Control of the Fermi velocity of PtSe2 (CdI2 type) by biaxial strain in the (0001) plane

Using GPAW 26.7.0 with r2SCAN, we search for the biaxial strain in the (0001) plane that brings the Fermi velocity of PtSe2 (CdI2 type) to 4.652 ×10⁵ m/s within 0.020 ×10⁵ m/s. Structures were relaxed beforehand with PBE+D3(BJ). Calculations are available only at -3, -2, -1 and 0 %.

The run at -1 % returns 4.524 ×10⁵ m/s. A second point is needed, as the value is too low and its trend unknown. At -3 %, it is 4.186 ×10⁵ m/s.

Linear estimation puts the target at about -0.2 %. The nearest setting available is 0 %, giving 4.655 ×10⁵ m/s. This is within tolerance of the target, and no further runs are needed.

The complete sequence of runs is given in the following table.

```
strain (%)	mean Fermi velocity (×10⁵ m/s)
-1	4.524
-3	4.186
0	4.655
```